**Screening crystals of space group P2_1 for a desired maximum zone-centre phonon frequency without LO shift**

This search covers 9 crystals of space group P2_1. The target is a maximum zone-centre phonon frequency without LO shift of 358.4 cm⁻¹, within 30.0 cm⁻¹, calculated with PBE in the unnamed code for one candidate at a time.

Earlier calculations give the mean nearest-neighbour distance of each candidate, listed below.

```json
[
  {"candidate": "CoIrSi2", "mean nearest-neighbour distance (Å)": 2.37},
  {"candidate": "Ca2YInTe5", "mean nearest-neighbour distance (Å)": 2.98},
  {"candidate": "HfSiN2O", "mean nearest-neighbour distance (Å)": 1.75},
  {"candidate": "NiRuSi2", "mean nearest-neighbour distance (Å)": 2.39},
  {"candidate": "CoIrGe2", "mean nearest-neighbour distance (Å)": 2.37},
  {"candidate": "SnCO4", "mean nearest-neighbour distance (Å)": 1.59},
  {"candidate": "BiSb2I2Br", "mean nearest-neighbour distance (Å)": 3.02},
  {"candidate": "ZrSiN2O", "mean nearest-neighbour distance (Å)": 1.76},
  {"candidate": "Ru2SiGe", "mean nearest-neighbour distance (Å)": 2.43}
]
```

Previous calculations on crystals of space group P2_1 show a tendency for the maximum zone-centre phonon frequency without LO shift to be lower when the mean nearest-neighbour distance is larger, and this informs the selection.

The calculation for ZrSiN2O, the first candidate, gives a maximum zone-centre phonon frequency without LO shift of 928.6 cm⁻¹. This is too high, so a crystal with a larger mean nearest-neighbour distance is taken next: NiRuSi2, whose mean nearest-neighbour distance is 2.39 Å. It gives 422.8 cm⁻¹. From a straight line through the last two points, a mean nearest-neighbour distance of about 2.47 Å is expected to meet the target. Ru2SiGe comes closest at 2.43 Å and gives 412.8 cm⁻¹. The value lies above the target. The next candidate has a larger mean nearest-neighbour distance: Ca2YInTe5, at 2.98 Å, which gives 203.6 cm⁻¹. Status: no match. Wanted mean nearest-neighbour distance: between 2.43 Å and 2.98 Å, as inferred from the results so far and the search rule. Untried candidates in that range: none. Closest result: Ru2SiGe, 412.8 cm⁻¹.